Using HSEsol in VASP, we calculate the minimum direct gap of 14 crystals that contain sodium one at a time until one comes to 6.0 eV, within 0.2 eV. Before these calculations, the structures were relaxed using PBEsol, which is not the method used for the values here.

As a guide, the following table lists the mean atomic mass of each candidate, which is known beforehand.

```
candidate	mean atomic mass (u)
NaYSO (Pmm2)	40.0
Na2CrO4 (Cmcm)	23.1
NaLiNb2O6 (R3)	31.2
Na2NbSbO6 (P4/mmm)	35.7
Na3V6N11 (P4bm)	26.4
Na6BiSb (P-6m2)	58.6
NaInS2 (R-3m)	50.5
Na6BiP (P-6m2)	47.2
Na3P (P6_3/mmc)	25.0
NaLi7O4 (Cm)	11.3
Na2O (Pn-3m)	20.7
Na3Sb (P6_3/mmc)	47.7
CsNa2CuS2 (P4mm)	51.1
NaHO (R3m)	13.3
```

For crystals that contain sodium, previous results suggest that the minimum direct gap is mostly smaller where the mean atomic mass is higher. The choice is guided by this.

We start with Na2O, whose minimum direct gap comes out as 1.8 eV. The result lies below the target. We therefore move to NaLi7O4, with a lower mean atomic mass of 11.3 u, and obtain 5.9 eV. Since the result lies within the tolerance, this is the crystal sought and no further candidates need checking.